The question was at which pressure the minimum direct gap of Ga2InAsP2 (P3m1) would come to 0.30 eV, with a tolerance of 0.02 eV. Calculations with PBEsol in Quantum ESPRESSO were used to answer it. Runs were limited to 0, 2, 4 and 6 GPa, and the answer was sought among these settings only.

At 0 GPa, the first calculation gave 0.18 eV.

The first result, obtained at the end of the available range, was too low. Only one direction was left to search, and 2 GPa was tried next. It gave 0.31 eV. This was within the tolerance, and the search ended there.